# InSe (R3m) and the share of Se replaced by S needed for a target density

We look for the share of Se replaced by S that brings the density of InSe (R3m) to 5.18 g/cm³, within 0.04 g/cm³, using PBE+D3(BJ) calculations in the unnamed plane-wave code. Each candidate setting must come from this list: 0, 25, 50, 75 and 100 %.

We start at 50 % and obtain 5.09 g/cm³. Too low. To find the direction, we add a run at 100 % and obtain 4.65 g/cm³. Wrong direction. We switch to the other side with 25 % and obtain 5.30 g/cm³. No setting meets the target. The neighbours 25 % and 50 % bracket 5.18 g/cm³, but both miss it by more than the tolerance allows. Of the two, 50 % comes closest with 5.09 g/cm³, and a straight line between them crosses the target near 39 %.